For GaInAs2 (P-4m2), the question was at which share of As replaced by P its volume per atom would equal 24.62 Å³, within 0.10 Å³. It was answered with PBEsol calculations run in VASP. The settings open to the runs were limited to 0, 25, 50, 75 and 100 %.

The first run, at 75 %, gave 23.27 Å³. The value was below the target. With only one run the direction was unknown, so a second run followed at 50 %, giving 23.93 Å³. A straight line through the last two runs reached the target at about 24 %. The nearest available setting was 25 %, which gave 24.63 Å³. The result matched the target of 24.62 Å³ within the tolerance, and no further runs were made.